### Finding the strain along [0001] under uniaxial stress at which Mg4ZnHgAs4 (P3m1) reaches a given refractive index at 589 nm

Question: which strain along [0001] under uniaxial stress gives Mg4ZnHgAs4 (P3m1) a refractive index at 589 nm of 4.19, to within 0.01? Runs with VASP 6.6.1 at the HSE06 level settle it. No setting other than -4.5, -3, -1.5 and 0 % can be run.

The run at −4.5 % comes first and gives 4.10. Since the first run was already at an end of the range and came out too low, all remaining settings lie on one side. −1.5 % is next and gives 4.21.

As the target falls between the results for −4.5 % and −1.5 %, the run at −3 % is next, with 4.15. The search ends without a match. The target, 4.19, lies between the results for the neighbouring settings −3 % and −1.5 %, yet both miss it by more than the tolerance. −1.5 % comes closest, at 4.21. Linear interpolation puts the target near −2.0 %.

All runs, in the order made:

```json
[
  {"strain (%)": -4.5, "refractive index at 589 nm": 4.10},
  {"strain (%)": -1.5, "refractive index at 589 nm": 4.21},
  {"strain (%)": -3, "refractive index at 589 nm": 4.15}
]
```